The target is a density of 9.491 g/cm³ for Ni3Cu3Sn2 (R-3m), to within 0.040 g/cm³. The setting varied is pressure, and each run uses MACE-MPA-0 in MACE 0.3.16. Of all possible settings, only 0, 4, 8 and 16 GPa are covered by calculations.

A first calculation at 8 GPa returns 9.703 g/cm³. At this point the value is too high. From physics, pressure raises the density, so 4 GPa comes next, with a result of 9.477 g/cm³. That result meets the target of 9.491 g/cm³ within the tolerance, so no further runs are needed.